# Finding among crystals that contain silicon a crystal with a given effective electron mass

To find which of 11 crystals that contain silicon reaches an effective electron mass of 0.544 mₑ within 0.010 mₑ, the candidates are calculated in turn with r2SCAN in VASP. The crystal structures used here were relaxed beforehand with PBEsol. The table below lists the minimum direct gap of each candidate, taken from earlier calculations.

| candidate | structure | minimum direct gap (eV) |
|---|---|---|
| SnSiO4 | I-4m2 | 3.40 |
| SnSiO4 | I4_1md | 3.17 |
| Si3PbC4 | Cm | 1.88 |
| ZrHfSi2O8 | Amm2 | 3.86 |
| SiO2 | Ima2 | 6.66 |
| Zn2SiGeN4 | Pc | 3.26 |
| HfSiO4 | P2 | 5.24 |
| HfSiSn2O8 | I-4 | 3.06 |
| Si9Ge | I-4m2 | 0.71 |
| MgSiAs2 | Pna2_1 | 1.96 |
| SiO2 | I4/mmm | 6.03 |

Among crystals that contain silicon, a larger minimum direct gap has mostly gone with a larger effective electron mass in earlier results. This trend guides the choice of candidates.

The first candidate is Si9Ge, with a calculated effective electron mass of 0.260 mₑ. To bring the value up, the next candidate should have a larger minimum direct gap. The choice is HfSiO4, at 5.24 eV, which gives 0.584 mₑ. Because the value is too high, the search turns to ZrHfSi2O8, which has a smaller minimum direct gap (3.86 eV). The calculation gives 0.415 mₑ. At this point the workflow stops. The rule used to choose candidates, together with the results gathered, places the wanted minimum direct gap between 3.86 eV and 5.24 eV. None of the candidates not yet computed has a value in that interval, so no further run is started. The nearest result was that of HfSiO4, 0.584 mₑ.